This search covers 10 crystals of space group R3m. The goal is a volume per atom of 20.750 Å³, within 0.700 Å³. Candidates are calculated one at a time with PET-OMAD-S in UPET.

The mean atomic mass is already known for each candidate. The table lists it.

| candidate | mean atomic mass (u) |
|---|---|
| Zn2Hg3Te3Se2 | 127.33 |
| CdPbS2 | 95.93 |
| Zn5Te3Se2 | 86.76 |
| Al2In3P5 | 55.33 |
| ZrSi3GeSnN8 | 34.21 |
| GaIn3As4 | 89.23 |
| Be3HgSe2S2 | 56.21 |
| Zn2AsBr | 71.40 |
| Ge3Sn | 84.15 |
| MgZn3O4 | 35.56 |

Among crystals of space group R3m, a higher mean atomic mass mostly goes with a larger volume per atom. This is known from earlier results. It guides the choice of candidates. We start with Zn5Te3Se2. The result is 25.739 Å³. This is too high. So we pick a crystal with a lower mean atomic mass: Zn2AsBr, with 71.40 u. It gives 24.900 Å³. The last result is too high. We therefore try Al2In3P5, whose mean atomic mass of 55.33 u is lower. This gives 23.331 Å³. The result is above the target. The next candidate should have a lower mean atomic mass. We take MgZn3O4, whose mean atomic mass is 35.56 u. It gives 11.829 Å³. The search ends here without a match. Based on the results so far and the rule that guided the search, the wanted crystal should have a mean atomic mass between 35.56 u and 55.33 u. None of the untried candidates has a mean atomic mass in that range. The closest result was that of Al2In3P5, with 23.331 Å³. The search took four runs in total.